**Value of the pressure for a chosen volume per atom in Zn5CdO6 (P3m1)**

At which pressure does the volume per atom of Zn5CdO6 (P3m1) reach 11.798 Å³, within 0.070 Å³? PET-OMat-S calculations in UPET answer this. Calculations are available only at the following settings: 0, 4, 8, 12 and 16 GPa.

The run at 4 GPa comes first and gives 12.695 Å³. The result is too high, and because pressure lowers the volume per atom, the next setting is 8 GPa. It yields 12.349 Å³. By a linear estimate, the target lies at about 14.4 GPa. The next run uses the nearest available setting, 16 GPa, and gives 11.779 Å³. With this value inside the tolerance, the search is complete after three runs.